We now use MACE and MACE-MPA-0 to find out at what biaxial strain in the (010) plane the density of MgCd4Te5 (Imm2) comes to 5.07 g/cm³, allowing a tolerance of 0.01 g/cm³. Each calculation has to use one of the settings listed here: 0, +1.2, +2.4 and +3.6 %.

A first run at +3.6 % returns 4.86 g/cm³. With the value currently too low, we can use the fact that stretching a crystal usually lowers its density. This points us to +2.4 %, which gives 4.93 g/cm³. Fitting a straight line to the last two runs puts the target at about 0.0 %. Running at the nearest available setting, 0 %, we obtain 5.07 g/cm³. This is near enough to 5.07 g/cm³, so we stop after three runs.